This section determines the biaxial strain in the (001) plane at which SrCd4Ir (Pmma) has a mean nearest-neighbour distance of 2.8141 Å, to within 0.0007 Å, using PET-MAD-S 1.6 calculations in UPET. I could run the calculations only at the following settings: -1.5, 0, +1.5 and +3 %.

My first calculation was made at -1.5 % and gave 2.8057 Å.

The last result was too low, and because stretching a crystal usually moves its atoms apart, the following run used +1.5 %. It returned 2.8138 Å. The target is met at +1.5 %, with 2.8138 Å.